Share of Ge replaced by Si as a route to a target lattice parameter c in PdPtGe (Pm)

At which share of Ge replaced by Si does the lattice parameter c of PdPtGe (Pm) reach 6.4818 Å, within 0.0100 Å? Calculations with PBEsol in the unnamed plane-wave code answer this. Runs could be performed at 0, 33.3, 66.7 and 100 % and at no other settings.

Starting at 100 %, the value obtained is 6.4182 Å. With the first run placed at the extreme end of the range and its result too low, the search could only move in one direction. 66.7 % was therefore tried next, giving 6.4855 Å.

That result is within the tolerance, and no further runs were needed. An interpolation between the runs puts exactly 6.4818 Å at about 68.5 %.